Which biaxial strain in the (0001) plane gives Na5BrCl4 (R-3m) a band gap of 4.09 eV, within 0.01 eV? To find out, we calculate the band gap with PBEsol in Quantum ESPRESSO at several settings. We can carry out runs at -2.4, -1.2, 0, +1.2 and +2.4 % and at no other settings.

Our first calculation is made at −1.2 %. It gives 4.13 eV. We are above the target, and one run cannot show the way. A second run, at 0 %, gives 4.16 eV.

The last two points, joined by a straight line, reach the target at about −2.8 %. At −2.4 %, the nearest setting, the result is 4.09 eV. This is within the tolerance, and the search ends here after three runs.